Searching among crystals that contain oxygen for a chosen band gap

A band gap of 3.731 eV, within 0.020 eV, is the target. The 9 candidates are crystals that contain oxygen, and each is calculated individually with HSE06 in VASP.

The table below lists the mean nearest-neighbour distance for each candidate. The values come from earlier calculations.

| candidate | structure | mean nearest-neighbour distance (Å) |
|---|---|---|
| NbAlPb2O6 | Fm-3m | 2.1034 |
| YMgNO | P4/mmm | 2.2488 |
| Ge2Bi2O7 | Fd-3m | 2.0035 |
| SnO2 | P6_322 | 1.9202 |
| BeO | wurtzite | 1.6407 |
| KNbO3 | R3m | 2.0510 |
| MgZnO2 | Pmc2_1 | 1.9691 |
| AlBiO3 | Cm | 1.9035 |
| ZrSnO4 | Pmmm | 2.0759 |

For crystals that contain oxygen, earlier results link mean nearest-neighbour distance and band gap. Those with a larger mean nearest-neighbour distance mostly have a smaller band gap. This relation guides the choice.

The first candidate, MgZnO2, gives 3.815 eV.

Since the result lies above the target, a crystal with a larger mean nearest-neighbour distance is taken next: Ge2Bi2O7, at 2.0035 Å, which gives 3.837 eV.

The rule of thumb fails for Ge2Bi2O7, whose result moved away from the target. The mean nearest-neighbour distance does not determine everything. Since the result is too high, ZrSnO4 is chosen next for its larger mean nearest-neighbour distance of 2.0759 Å. It yields 3.726 eV.

This value is within the tolerance. The search thus ends after three runs with this crystal.